I looked for the share of S replaced by Se at which the mean nearest-neighbour distance of MgS (rock salt) hits 2.6117 Å (tolerance 0.0070 Å), using PBE in the unnamed code. Runs are only available at 0, 50, 75 and 100 %.

At 100 % the result is 2.7541 Å. The value from the first run, at the edge of the available settings, is too high. That leaves one direction only, and 50 % gives 2.6854 Å.

That moved the right way but too little. At 0 % I get 2.6149 Å. That is within the tolerance, so the search stops here.

The table lists every run from above in the order it was made.

| share replaced (%) | mean nearest-neighbour distance (Å) |
|---|---|
| 100 | 2.7541 |
| 50 | 2.6854 |
| 0 | 2.6149 |